# Identification of a crystal with a given band gap among crystals that contain yttrium

The question addressed was which of 13 crystals that contain yttrium attains a band gap of 3.934 eV, within 0.200 eV. The band gap was calculated successively for single candidates, using WC with ABINIT. Prior to these calculations, the structures were relaxed with PBE. The following table lists the candidates together with their known mean atomic mass.

```
candidate,mean atomic mass (u)
Y2Al8Co (P4/mmm),41.1
YNbO4 (P2/c),41.0
YCu (CsCl type),76.2
Y2HfTiO7 (C2/m),46.9
Na2YAuCl6 (Fm-3m),54.5
YAu (CsCl type),142.9
LaYCl6 (P-6),55.1
YTaNbAlO8 (P2),43.1
YTaO4 (P-4m2),55.6
YAsO4 (I4_1/amd),38.0
Y2TaNbO8 (P2),48.3
Y2AsPO8 (I-4m2),34.3
Y2CuAu (Heusler),109.6
```

Among crystals that contain yttrium, a higher mean atomic mass has mostly been found together with a smaller band gap in earlier results. The choice of the next candidate is guided by this. A first calculation for Y2CuAu gave 0.000 eV. The value falls short of the target. Accordingly, Y2AsPO8, whose mean atomic mass is lower at 34.3 u, was calculated next and yielded 3.974 eV. This crystal meets the tolerance and is recorded as the result of the search, which required two runs.